Target minimum direct gap for GeSn3Se7S (single layer): search over biaxial strain in its plane

This search targets a minimum direct gap of 0.57 eV, within 0.01 eV, for GeSn3Se7S (single layer), varying the biaxial strain in its plane. All runs use PBEsol in GPAW 26.7.0. Calculations are available only at the following settings: -1, 0, +1 and +2 %.

The search starts at 0 %, with a result of 0.53 eV.

This is below the target, and a single run does not show which way to go, so a second run is made at -1 %. It gives 0.48 eV.

The linear estimate from the last two runs is about +0.8 %. The run is made at +1 %, the nearest available setting, and gives 0.57 eV.

This meets the target within the tolerance. In total, three runs were needed.